### Biaxial strain in the (11-20) plane as a means of fixing the mean nearest-neighbour distance of Ti2InC (P6_3/mmc)

Aim: to find the biaxial strain in the (11-20) plane at which the mean nearest-neighbour distance of Ti2InC (P6_3/mmc) reaches 2.3169 Å, within 0.0020 Å. Method: PBEsol calculations in VASP 6.6.1. The protocol allows calculations at -1.5, -0.75, 0, +0.75 and +1.5 % and at no intermediate or further settings.

Run 1, at +0.75 %, gives 2.3362 Å. The current result is too high. It is known that stretching a crystal usually moves its atoms apart, so the search moves to 0 %, where the value is 2.3302 Å.

Drawing a straight line through the two latest results puts the target near -1.66 %, so the next run is at -1.5 %. It gives 2.3022 Å. On a linear estimate the target lies at about -0.71 %. Of the settings available, -0.75 % is nearest. It gives 2.3160 Å. This meets the target of 2.3169 Å within the tolerance, and the search stops here.